The target is a band gap of 2.84 eV ± 0.20 eV. Among 9 crystals of space group C222, candidates are calculated one by one using MS2 (VASP). All structures had been relaxed with PBEsol prior to these calculations. The mean atomic mass of each candidate is known beforehand and listed below.

| candidate | mean atomic mass (u) |
|---|---|
| Rb2Zn3GeAs4 | 73.9 |
| Ti2SnO6 | 34.5 |
| Cs2Zn3GeAs4 | 83.4 |
| Zr2HfTiO8 | 44.7 |
| Si2CO6 | 18.2 |
| Na2Zn3GeAs4 | 61.4 |
| AgAuPb8 | 196.2 |
| SnC2O6 | 26.5 |
| Ge2SnO6 | 40.0 |

Candidates are ordered using a trend found earlier for crystals of space group C222, in which a higher mean atomic mass mostly goes with a smaller band gap. The first calculation, for Ti2SnO6, yields 3.89 eV. This is above the target, so the next candidate has a higher mean atomic mass: Na2Zn3GeAs4, with a mean atomic mass of 61.4 u. It gives 0.00 eV. Linear estimate: mean atomic mass of about 41.8 u. Among the remaining candidates, Ge2SnO6 (40.0 u) is nearest and yields 2.91 eV. The crystal therefore matches the target of 2.84 eV within tolerance, after three runs.